# Finding the pressure that gives Nb2SiC (Pmmn) a set lattice parameter a

VASP calculations with r2SCAN guide the search. The target is a lattice parameter a of 3.1075 Å for Nb2SiC (Pmmn), within 0.0040 Å. We vary the pressure. Our data set gives results at 0, 4, 8, 12 and 16 GPa only.

The first run, at 0 GPa, gives 3.1293 Å.

Physics points the way here: pressure usually shortens the lattice parameters. With the value too high, we pick 8 GPa. The result is 3.0840 Å.

Fit a straight line to the last two points. It predicts the target at about 3.8 GPa. At 4 GPa, the nearest setting, we obtain 3.1048 Å.

We are within the tolerance now, and the search stops after three runs.